For SiGe4 (C2/m), we look for the biaxial strain in the (100) plane at which the volume per atom comes to 23.4 Å³, within 0.1 Å³. Each run is a calculation with GFN1-xTB in tblite. Calculations are available only at the following settings: -1.6, -0.8, 0, +0.8 and +1.6 %.

At +1.6 %, the first calculation gives 24.3 Å³. The value so far is too high. Since stretching a crystal usually gives it more volume, the next setting should lie on the side this indicates, so we try 0 %. It gives 23.8 Å³. Taking the last two runs and joining them with a straight line, we expect the target at roughly −1.28 %. The closest available setting, −1.6 %, gives 23.4 Å³. So the answer is −1.6 %, where the value is 23.4 Å³. The search needed three runs.